Using r2SCAN in the unnamed plane-wave code, the effective hole mass is calculated for one candidate after another, in order to find which of 10 crystals of three elements reaches 1.008 mₑ within 0.040 mₑ. The geometries used here come from a relaxation carried out beforehand with r2SCAN+D3(BJ).

For each candidate, the band gap has already been calculated. The values are as follows.

```json
[
  {"candidate": "Zr2Se3S", "structure": "Cm", "band gap (eV)": 0.73},
  {"candidate": "Hf3SeS5", "structure": "R3", "band gap (eV)": 1.26},
  {"candidate": "Zr2SeS3", "structure": "Cm", "band gap (eV)": 1.02},
  {"candidate": "MgSn3O4", "structure": "Pmm2", "band gap (eV)": 0.59},
  {"candidate": "ZnSn3O4", "structure": "Pmm2", "band gap (eV)": 0.63},
  {"candidate": "Mo5Te2Se8", "structure": "Cm", "band gap (eV)": 0.96},
  {"candidate": "ScSiSe3", "structure": "R-3", "band gap (eV)": 1.47},
  {"candidate": "In2SeS", "structure": "P6_3mc", "band gap (eV)": 1.06},
  {"candidate": "Sn3SeS5", "structure": "R3", "band gap (eV)": 1.57},
  {"candidate": "Al2PN", "structure": "P-6m2", "band gap (eV)": 1.03}
]
```

The choice is guided by earlier results for crystals of three elements: where the band gap is larger, the effective hole mass is mostly larger as well.

Starting with Al2PN, the calculated effective hole mass is 1.394 mₑ.

The value is too high. Taking Zr2Se3S next, whose band gap is 0.73 eV and thus smaller, gives 0.351 mₑ.

The last two results, joined by a straight line, point to a band gap of about 0.92 eV. The nearest candidate left is Mo5Te2Se8 (0.96 eV), which gives 1.026 mₑ.

As this agrees with the target value of 1.008 mₑ within the tolerance, this crystal is the one sought.